The question is which of 10 crystals that contain platinum has a shear modulus of 31.70 GPa, within 0.60 GPa. The shear modulus is calculated for one candidate at a time with SevenNet-0 in SevenNet. Earlier calculations provide formation energy for all candidates, as summarised below.

| candidate | structure | formation energy (eV/atom) |
|---|---|---|
| NiPtIr2Ge4 | Pm | -0.404 |
| Ni6Pt2Si7Ge | Pm | -0.524 |
| YNbPt2 | Amm2 | -0.855 |
| MnFeCo2Pt4 | Pmm2 | -0.149 |
| Fe2CoPt | I4/mmm | -0.124 |
| NiPtRu2 | P3m1 | 0.071 |
| Al2CuPtRu2 | P4/mmm | -0.459 |
| Cu5Pt | C2/m | -0.063 |
| Ga2FePt | P4/mmm | -0.373 |
| Fe2NiPt | R-3m | 0.036 |

Previous results on crystals that contain platinum were used as a guide. For these, a higher formation energy has mostly been accompanied by a higher shear modulus. The search begins with Al2CuPtRu2. Its shear modulus comes out as 42.51 GPa. Too high a value is obtained, so the search moves to a lower formation energy. YNbPt2, at -0.855 eV/atom, gives 31.15 GPa. The result lies within tolerance, so this is the crystal being searched for.